## A target density of states near the Fermi level among crystals that contain zirconium

Using TPSS in Quantum ESPRESSO 7.5, we calculate the density of states near the Fermi level of 13 crystals that contain zirconium one by one until a value of 0.24 states/eV per atom, within 0.04 states/eV per atom, turns up. All structures used here come from a prior relaxation with r2SCAN. The table below gives the known mean atomic mass of every candidate.

| candidate | structure | mean atomic mass (u) |
|---|---|---|
| Zr2Hf2CN3 | P3m1 | 74.2 |
| ZrAg | P4/nmm | 99.5 |
| ZrAg | CsCl type | 99.5 |
| ZrC | rock salt | 51.6 |
| ZrTi2N3 | I4/mmm | 38.2 |
| LaZr3Si4 | Pm | 65.6 |
| LaZrAl8 | C2/m | 44.6 |
| ZrTiSi2 | Pmc2_1 | 48.8 |
| ZrHf | WC type | 134.9 |
| ZrN | NiAs type | 52.6 |
| ZrHfTiRuN4 | P2/m | 59.3 |
| ZrAg | R-3m | 99.5 |
| ZrB2 | P6/mmm | 37.6 |

For crystals that contain zirconium, earlier results show that the density of states near the Fermi level is mostly higher where the mean atomic mass is higher. We let this guide the search. The first candidate is ZrC, with a density of states near the Fermi level of 0.15 states/eV per atom. That's too low, so next is a crystal with a higher mean atomic mass: ZrN, at 52.6 u. It gives 0.28 states/eV per atom. The result is close enough to 0.24 states/eV per atom, so we have found the crystal we were after.